**Mean nearest-neighbour distance of PbSbAsO6 (P312) as a function of biaxial strain in the (0001) plane**

The question addressed here is which biaxial strain in the (0001) plane gives PbSbAsO6 (P312) a mean nearest-neighbour distance of 1.993 Å, with a tolerance of 0.001 Å. The answer is obtained from PBE calculations in VASP 6.6.1. Calculations are available only at the following settings: -1, 0, +1 and +2 %.

A first calculation is carried out at 0 %. It gives 1.977 Å.

The present value is too low. As stretching a crystal usually moves its atoms apart, the appropriate next setting is +1 %. The calculation at this setting gives 1.985 Å.

From the last two points, a linear estimate puts the target at roughly +2.0 %. Using +2 %, the nearest available setting, the calculation gives 1.993 Å.

This result is within the tolerance, and the search ends after three runs.

All runs discussed in this section are collected in the following table, ordered as they were made.

| strain (%) | mean nearest-neighbour distance (Å) |
|---|---|
| 0 | 1.977 |
| 1 | 1.985 |
| 2 | 1.993 |